A search of films that contain lead for a specified electron affinity

Among 16 films that contain lead, one is sought whose electron affinity equals 2.62 eV within 0.07 eV. The candidates are calculated one after the other with LDA in VASP 6.6.1. The geometries used here come from a relaxation carried out beforehand with PBEsol.

Earlier calculations provide the band gap for every candidate, as shown below.

| candidate | crystal structure | film | band gap (eV) |
|---|---|---|---|
| Pb5SeS4(010) | Immm | 11.9 Å | 0.973 |
| PbI2(001) | rutile | 7.1 Å | 1.522 |
| Pb2SeS(11-20) | P3m1 | 8.4 Å | 0.701 |
| GeSnPbC(11-20) | P3m1 | 8.1 Å | 0.368 |
| GePbSeS(100) | Pmn2_1 | 8.0 Å | 0.815 |
| PbSO3(010) | P2_1/m | 10.6 Å | 3.020 |
| CdPbF4(001) | – | 8 Å, Cd at the surface | 3.529 |
| Pb5Te2Se3(100) | C2/m | 12.7 Å | 0.878 |
| PbClF(100) | P4/nmm | 6.1 Å | 3.144 |
| SnPbF4(001) | – | 8 Å, Sn at the surface | 3.712 |
| Pb3SeS2(010) | Immm | 6.0 Å | 1.292 |
| PbSnS2(10-10) | R-3m | 5.9 Å | 0.439 |
| Pb5TeSe2S2(100) | I4mm | 8.6 Å | 0.691 |
| CaPbS2(11-20) | R-3m | 8.1 Å | 1.770 |
| SrPbF4(001) | – | 8 Å, Sr at the surface | 4.376 |
| SnPb4Se5(110) | I4/mmm | 12.1 Å | 0.588 |

The choice is guided by earlier results for films that contain lead: where the band gap is larger, the electron affinity mostly takes a smaller value.

The first crystal calculated is SrPbF4(001), with a result of 2.23 eV. The value is too low. Taking CdPbF4(001) next, whose band gap is 3.529 eV and thus smaller, gives 4.06 eV. Since the value is too high, a candidate with a larger band gap is chosen, namely SnPbF4(001) (3.712 eV). The calculation gives 2.91 eV. Since the required band gap should lie between 3.712 eV and 4.376 eV, as the results and the guiding rule indicate, and since no untried candidate has a band gap in that interval, the search closes without a result. The closest value found was SnPbF4(001)'s, 2.91 eV.